Searching films that contain niobium for a target work function

We seek a crystal among 12 films that contain niobium with a work function of 3.896 eV, within 0.050 eV. The work function is computed for one candidate at a time. The calculations use PBEsol in VASP 6.6.1.

Each candidate's mean nearest-neighbour distance was calculated before. The values are listed here.

| candidate | crystal structure | film | mean nearest-neighbour distance (Å) |
|---|---|---|---|
| Ta2NbN3(010) | Amm2 | 7.3 Å | 2.1323 |
| TaNbW2Si8(010) | Cmm2 | 12.0 Å | 2.5460 |
| YNbPd(110) | I4mm | 11.4 Å | 2.7729 |
| HfNbN2(001) | Pmmn | 10.5 Å | 2.1763 |
| NbN(10-10) | NiAs type | 12.8 Å | 2.1587 |
| TaNbN2(100) | Imm2 | 8.8 Å | 2.1404 |
| Ti2NbN3(110) | I4/mmm | 8.6 Å | 2.0653 |
| TaNbN(100) | P4/nmm | 6.2 Å | 2.0977 |
| NbRh(110) | P4/mmm | 6.0 Å | 2.7125 |
| ScNbC2(11-20) | R-3m | 6.4 Å | 2.0823 |
| NbSb2(110) | C2/m | 13.4 Å | 2.8192 |
| NbW4(010) | Fmmm | 4.5 Å | 2.5954 |

Among films that contain niobium, a larger mean nearest-neighbour distance mostly goes with a larger work function. Earlier results show this. We use it to pick the next candidate.

1. First candidate: NbRh(110), with a work function of 4.522 eV.
2. The result lies above the target. So we move to a smaller mean nearest-neighbour distance. HfNbN2(001), with 2.1763 Å, gives 3.706 eV.
3. This is too low. So a crystal with a larger mean nearest-neighbour distance comes next. That is TaNbW2Si8(010), with a mean nearest-neighbour distance of 2.5460 Å. It gives 4.350 eV.

Result: no crystal found. According to the rule that guided the search, the mean nearest-neighbour distance should fall between 2.1763 Å and 2.5460 Å. The untried candidates all lie outside this range. The nearest value came from HfNbN2(001), with 3.706 eV. In total, three runs were made.